Which of 9 films that contain copper has a work function of 4.651 eV, within 0.050 eV? The candidates are calculated one by one with PBEsol in VASP.

Values of the mean nearest-neighbour distance, known from earlier calculations, are tabulated below for all candidates.

| candidate | crystal structure | film | mean nearest-neighbour distance (Å) |
|---|---|---|---|
| CuAgO4(110) | Imma | 8.1 Å | 1.8273 |
| MgFeCuMo(110) | P4mm | 3.7 Å | 2.4804 |
| MgCuSe2(100) | Pmn2_1 | 6.0 Å | 2.3801 |
| LaCu2(10-11) | P6/mmm | 13.2 Å | 2.6227 |
| CuAsS(001) | Pnma | 5.4 Å | 2.1557 |
| Al2Cu(111) | antifluorite | 9.9 Å | 2.4577 |
| Cu5Au3Ir2(110) | – | 10 Å, Ir at the surface | 2.6120 |
| CuAu3Sn4(100) | C2/m | 16.1 Å | 2.6674 |
| Ti2Cu(001) | I4/mmm | 10.6 Å | 2.6496 |

Within films that contain copper, earlier results show a smaller work function mostly accompanying a larger mean nearest-neighbour distance, which guides the selection.

Starting with Ti2Cu(001), the calculation gives a work function of 4.071 eV.

Since the value is too low, a candidate with a smaller mean nearest-neighbour distance follows, namely MgFeCuMo(110) with 2.4804 Å. The calculation gives 4.154 eV.

This is too low, so a crystal with a smaller mean nearest-neighbour distance is taken next: MgCuSe2(100), whose mean nearest-neighbour distance is 2.3801 Å. It gives 5.443 eV.

A straight line through the last two results puts the target at a mean nearest-neighbour distance of about 2.4417 Å. Of the remaining candidates, Al2Cu(111) comes nearest (2.4577 Å), and it gives 4.225 eV.

After four runs, no crystal satisfying the criterion has been found. The results obtained and the rule that directed the search indicate a mean nearest-neighbour distance in the range from 2.3801 Å to 2.4577 Å for the wanted crystal. No candidate that has not yet been tried lies in this range. The nearest value recorded is 4.225 eV, for Al2Cu(111).